Search for a target formation energy among crystals that contain lithium

The search seeks, among 10 crystals that contain lithium, one with a formation energy of −0.921 eV/atom to within 0.050 eV/atom, calculating each candidate in turn with SevenNet-0 in SevenNet 0.13.0.

The table lists the mean nearest-neighbour distance of each candidate as obtained in earlier calculations.

```
candidate            mean nearest-neighbour distance (Å)
LiNbSO2 (Cc)                                        2.00
Li3Al2Bi2 (C2/m)                                    2.79
LiAgF2 (Pmn2_1)                                     2.01
LiAgF2 (P4/mmm)                                     2.32
Na3LiH8Cl4O4 (C2/m)                                 1.49
LiYTi2O6 (Pmn2_1)                                   1.93
LiBiI4 (Imma)                                       3.05
KLiSe2 (P6_3/mmc)                                   2.74
LiGaO2 (Pna2_1)                                     1.90
Li2NbBiO6 (C2/m)                                    2.06
```

Candidates are selected according to a trend among crystals that contain lithium: earlier results show that a larger mean nearest-neighbour distance mostly goes with a higher formation energy.

Calculation begins with LiYTi2O6, whose formation energy is −3.095 eV/atom.

Too low, so the search turns to a larger mean nearest-neighbour distance, choosing LiBiI4 (3.05 Å), which gives −0.877 eV/atom.

This meets the target of −0.921 eV/atom within the tolerance, so the crystal is the one looked for.